To find out which pressure brought the product of resistivity and mean free path of ZrB2 (P6/mmm) to 22.17 ×10⁻¹⁶ Ω m² (within 0.03 ×10⁻¹⁶ Ω m²), I did a series of calculations in the unnamed code with r2SCAN. Runs were possible at 0, 2.5, 5 and 10 GPa and at no other settings.

My first run was at 0 GPa. It gave 22.73 ×10⁻¹⁶ Ω m². The result from the first run, made at an end setting, was too high. Because no setting existed past that end, the search could only continue in one direction, and 2.5 GPa gave 22.62 ×10⁻¹⁶ Ω m². A straight line through the last two runs reached the target at about 12.7 GPa. The nearest available setting was 10 GPa, which gave 22.16 ×10⁻¹⁶ Ω m². Since that was close enough to 22.17 ×10⁻¹⁶ Ω m², no further runs were needed.